Selecting a crystal by density of states near the Fermi level from crystals of space group P-6m2 that contain nitrogen

The task is to find, among 9 crystals of space group P-6m2 that contain nitrogen, one with a density of states near the Fermi level of 0.378 states/eV per atom within 0.010 states/eV per atom. Candidates are calculated one by one with AM05 in SIESTA.

The following table lists the volume per atom for every candidate, taken from earlier calculations.

| candidate | volume per atom (Å³) |
|---|---|
| TaMoN2 | 10.206 |
| NbMoN2 | 10.184 |
| ScV2IN2 | 13.681 |
| NbW2CN2 | 10.295 |
| Ta2NbCN2 | 10.799 |
| ScV2N2Cl | 11.950 |
| VMoN2 | 9.152 |
| TiMoN2 | 9.576 |
| ScV2BrN2 | 12.675 |

For crystals of space group P-6m2 that contain nitrogen, earlier results link a larger volume per atom to a higher density of states near the Fermi level in most cases. The choice of the next candidate follows this trend.

First comes TiMoN2. Its density of states near the Fermi level is 0.579 states/eV per atom.

To lower the result, a crystal with a smaller volume per atom is taken: VMoN2 (9.152 Å³). Its result is 0.385 states/eV per atom.

The result lies within the tolerance, so this crystal is the one sought. The search took two runs.